The target is a strain normal to the plane of 1.51 % for Ni2SiGe (Pmc2_1), with a tolerance of 0.30 %. The setting varied is the biaxial strain in the (001) plane. Each run uses rev-vdW-DF2 in CP2K. Only the settings -2.4, -1.2, +1.2 and +2.4 % were available for the runs.

Run one is at +2.4 %, with a result of -2.17 %. The result so far is too low. It is known that a crystal that is stretched in a plane usually gets thinner across it. The next run therefore uses -1.2 %. It gives 1.49 %. The tolerance is met, and the search stops after two runs.